**Target effective electron mass for Si5SnC6 (P3m1): a search over biaxial strain in the (0001) plane**

This workflow looks for the biaxial strain in the (0001) plane that brings the effective electron mass of Si5SnC6 (P3m1) to 0.52 mₑ, allowing a deviation of 0.01 mₑ, and answers the question with GLLB-SC calculations in GPAW 26.7.0. The structures used here were relaxed beforehand with PBE, a separate method from the one used for the properties. Calculations are limited to a fixed set of settings, namely -2.4, -1.2, +1.2 and +2.4 %.

At +2.4 %, the starting point, the result is 0.43 mₑ. With the starting setting at the edge of what is available and its result below the target, the search can only proceed in one direction. It moves to +1.2 %, where the calculation returns 0.48 mₑ. Since the last change helped but fell short, the setting is pushed further to -1.2 %. The result there is 0.54 mₑ. Because the results for the neighbouring settings -1.2 % and +1.2 % bracket the target of 0.52 mₑ without either lying within the tolerance, no setting is selected. The nearer one is -1.2 %, which gives 0.54 mₑ. A straight line through both results meets the target at approximately -0.4 %.